Exercise: at which pressure does the lattice parameter c of In4BrCl3 (P4/mmm) reach 14.429 Å, within 0.030 Å? We answer this with calculations using PBEsol in VASP. The runs can be done at 0, 1.5, 3 and 4.5 GPa. No other settings are possible.

We start at 0 GPa. The result is 15.015 Å. We have a value that is too high. It is known that pressure usually shortens the lattice parameters. This points to 3 GPa as the next setting. That run gives 14.580 Å. Draw a straight line through the last two results. It meets the target near 4.0 GPa. We run at 4.5 GPa, the closest setting. The result is 14.420 Å. That is within the tolerance, and no further run is needed.